This search targets a formation energy of −2.889 eV/atom, within 0.090 eV/atom, among 9 crystals of space group R32. Each candidate is calculated separately with SevenNet-0 in SevenNet 0.13.0.

Earlier calculations give the mean nearest-neighbour distance of each candidate:

```
candidate   mean nearest-neighbour distance (Å)
NaLiNb2S6                                  2.48
KBe2BO3F2                                  1.61
LaYGa2O6                                   2.06
NaLiNb2Se6                                 2.62
Co5Mo3                                     2.39
BaAl2SnO6                                  2.02
CeSc2PbO6                                  2.14
HfTi2N3                                    2.15
NaLiNb2O6                                  2.05
```

The choice of the next candidate follows a trend seen in earlier results for crystals of space group R32: a larger mean nearest-neighbour distance mostly accompanies a higher formation energy.

We start with NaLiNb2O6, which gives −2.445 eV/atom. The value is too high. Next comes BaAl2SnO6, with a smaller mean nearest-neighbour distance of 2.02 Å, giving −2.332 eV/atom. Contrary to the expected trend, BaAl2SnO6 moves the result away from the target. The mean nearest-neighbour distance is clearly not the whole story. Since the value lies above the target, we choose KBe2BO3F2, a crystal with a smaller mean nearest-neighbour distance (1.61 Å). It returns −2.870 eV/atom. This crystal meets the target of −2.889 eV/atom within the tolerance, so the search stops here.